At which pressure does the volume per atom of HfZn2SnO6 (R3) reach 11.1 Å³, within 0.1 Å³? This is answered here by calculations with PBEsol in CP2K 2026.2. For reference, the available settings are 0, 4, 8 and 16 GPa, and no others.

The first run, at 4 GPa, gives 11.3 Å³. The current value is too high. From physics, pressure lowers the volume per atom, so the search steps to 8 GPa. This gives 11.1 Å³. With this, the target of 11.1 Å³ is reached within the tolerance, and no further runs are needed.